Searching crystals of space group P3m1 that contain lead for one with a wanted volume per atom

The question was which of 13 crystals of space group P3m1 that contain lead comes to a volume per atom of 30.2 Å³, within 0.3 Å³. I calculated the volume per atom one candidate at a time with PET-OMAD-S in UPET.

The table below lists the mean atomic mass of each candidate, which was already known.

| candidate | mean atomic mass (u) |
|---|---|
| Si2SnPbC2 | 67.68 |
| MgPbSe2 | 97.36 |
| SiGe4Sn8Pb3 | 118.12 |
| Zn3Pb3TeS5 | 92.14 |
| Ge2SnPb | 117.79 |
| Si3Sn2Pb3 | 117.91 |
| Si3Ge4Sn8Pb | 95.73 |
| SiSnPb2 | 140.30 |
| Ti2SiPbO8 | 38.25 |
| Ge2Pb | 117.49 |
| Si2Ge4SnPb | 84.07 |
| ZnPbSe2 | 107.63 |
| ZrPbSbN | 108.55 |

Since earlier results for crystals of space group P3m1 that contain lead show that a higher mean atomic mass mostly comes with a larger volume per atom, I let this guide the choice.

To begin with I took Si2Ge4SnPb, which gave 25.5 Å³. That is too low, so next I took a crystal with a higher mean atomic mass: Ge2Pb, whose mean atomic mass is 117.49 u. It gave 28.1 Å³. Being too low, the result pointed to a crystal with a higher mean atomic mass. That was SiSnPb2, at 140.30 u, with a result of 33.7 Å³. The last two results, joined by a straight line, point to a mean atomic mass of about 126.04 u. Among the remaining crystals SiGe4Sn8Pb3 is closest, with 118.12 u, and it gave 31.7 Å³. Being too high, the result pointed to a crystal with a lower mean atomic mass. That was Ge2SnPb, at 117.79 u, with a result of 30.1 Å³. That makes this crystal the one being looked for, and the search stops here.